### Search over biaxial strain in the (001) plane for a specified density of WMoO6 (P4mm)

For WMoO6 (P4mm), the biaxial strain in the (001) plane is sought at which the density equals 5.64 g/cm³ to within 0.01 g/cm³. The density is calculated with PBEsol using VASP. Only the settings -2.4, -1.6, -0.8 and 0 % were available for the calculations.

The first run, at 0 %, gave 5.60 g/cm³.

Since the value so far is too low and stretching a crystal usually lowers its density, the search continued with -0.8 %. This run gave 5.64 g/cm³.

This result falls within the accepted tolerance around the target of 5.64 g/cm³. No further setting was tested.